Minimum direct gap of W3SeS5 (Cm) as a function of biaxial strain in the (001) plane

The question is this. At what biaxial strain in the (001) plane does the minimum direct gap of W3SeS5 (Cm) reach 0.795 eV, within 0.030 eV? We answer it with PBE calculations in CP2K. Structural relaxation was done first, with PBE+D3(BJ), not with the method used for the values here. We can only run the calculations at 0, +1, +2 and +3 %.

Run one, at 0 %, returns 1.225 eV. The first setting was the outermost one available. Its value was too high. So the remaining choices all lie on one side. We try +1 % next and obtain 0.999 eV. From the last two runs, a linear estimate gives roughly +1.9 %. The closest setting we can use is +2 %. There the value is 0.792 eV. This is within the tolerance, so the search ends.